This section determines the thickness of a film with (100) faces that gives SiGeN2O (P2_1) a minimum direct gap of 3.04 eV, within 0.01 eV, from PBE calculations in CP2K. The available settings are limited to 4.8, 9.7, 14.5 and 19.3 Å.

Our starting point is 9.7 Å, with a result of 2.91 eV.
Since one run alone does not reveal the direction and the value is too low, we try 19.3 Å next and obtain 3.04 eV.
The result meets the target of 3.04 eV within the tolerance, so the search stops after two runs.